# Biaxial strain in the (110) plane and the density of SiGeO4 (I-4)

This section asks one question. What biaxial strain in the (110) plane gives SiGeO4 (I-4) a density of 2.96 g/cm³, within 0.01 g/cm³? Runs with PET-OMat-S in UPET 0.3.1 settle it. Only the settings -2.4, -1.2, 0, +1.2 and +2.4 % are available for runs.

We start at +2.4 %. The result is 2.76 g/cm³. A value that is too low calls for a change of setting. Since stretching a crystal usually lowers its density, the change went toward +1.2 %. This gave 2.81 g/cm³. Drawing a straight line through the last two results gives about -2.4 %. The run at -2.4 %, the nearest setting, yields 2.96 g/cm³. This is within the tolerance, and the search ends.